To find an ionisation energy of 5.19 eV, within 0.07 eV, among 13 films with (11-20) faces, I ran PBEsol calculations in GPAW 26.7.0 for one candidate after another. The table below gives the band gap of the candidates, taken from earlier calculations.

```
candidate         crystal structure    film  band gap (eV)
MgTe(11-20)                wurtzite  11.4 Å          2.630
InCuO2(11-20)                  R-3m   9.9 Å          0.287
Ca2SbCl(11-20)                 P3m1   4.6 Å          1.433
GaAlAs2(11-20)                  R3m   8.0 Å          0.992
Cs2NaBr3(11-20)               P-3m1   9.5 Å          3.871
Ca2Y2As2C(11-20)              P-6m2   4.2 Å          0.156
GaBSb2(11-20)                   R3m   8.0 Å          0.297
MgSnPbSe3(11-20)               P3m1   4.1 Å          1.861
Al2CS(11-20)                   P3m1   8.6 Å          1.327
MgGeN2(11-20)                  R-3m   5.9 Å          0.847
LiGaTe2(11-20)                  R3m   6.5 Å          1.039
PdTeSe(11-20)                  P3m1   3.9 Å          0.148
Mg4InSb(11-20)                 R-3m   4.8 Å          0.340
```

As a guide, earlier results for films with (11-20) faces suggest that a larger band gap usually goes with a higher ionisation energy, and candidates are chosen on that basis.

The first candidate is Mg4InSb(11-20), with a calculated ionisation energy of 3.69 eV. The value is too low. Moving to a larger band gap, the next candidate was MgTe(11-20), with 2.630 eV, and it gave 5.89 eV. Draw a straight line through the last two points. It reaches the target at a band gap of roughly 1.901 eV. MgSnPbSe3(11-20), at 1.861 eV, is the closest match left. It gives 5.14 eV. This crystal is accordingly the one that was being looked for, and no further candidates need to be examined.